## Search among crystals that contain iridium for a crystal with the wanted density

Among 16 crystals that contain iridium, we look for one whose density equals 11.5 g/cm³, within 0.4 g/cm³, calculating one candidate after another with SevenNet-l3i5 in SevenNet. The mean atomic mass of each candidate is already known and appears in the table below.

| candidate | structure | mean atomic mass (u) |
|---|---|---|
| Zr3Al3PdIr2 | P-62m | 94 |
| CaIrO3 | I4/mcm | 56 |
| IrO2 | rutile | 75 |
| Fe6Ni3IrRu2 | Cmmm | 75 |
| LuYIr6C4 | P6/mmm | 122 |
| Ca2Ir2S5O | Amm2 | 64 |
| PdPt2IrSi4 | Pm | 100 |
| Co3CuAg2Ir6 | Pm | 134 |
| KNa2IrF6 | Fm-3m | 39 |
| AlAgPtIr | P4mm | 131 |
| FeCo12Ir | R-3 | 68 |
| NbIr2MoSi2 | Pmc2_1 | 105 |
| SrIrO3 | Cmcm | 66 |
| HfCo3Ir3As4 | Amm2 | 112 |
| Ni6IrRuSi6Ge2 | R3 | 60 |
| Ti2MnIr | P4/mmm | 86 |

The choice follows a trend in earlier results for crystals that contain iridium: where the mean atomic mass is higher, the density is mostly higher as well.

A calculation on SrIrO3 opens the search and returns 8.6 g/cm³. Too low, so we turn to Zr3Al3PdIr2, whose mean atomic mass of 94 u is higher. It gives 8.8 g/cm³. Since the value is too low, the next choice is LuYIr6C4, with a higher mean atomic mass of 122 u. The calculation returns 15.6 g/cm³. Joining the last two results by a straight line gives a mean atomic mass of roughly 105 u. We take NbIr2MoSi2 (105 u), the nearest candidate left, and obtain 11.8 g/cm³. With this result, the crystal matches the target, and the search finishes.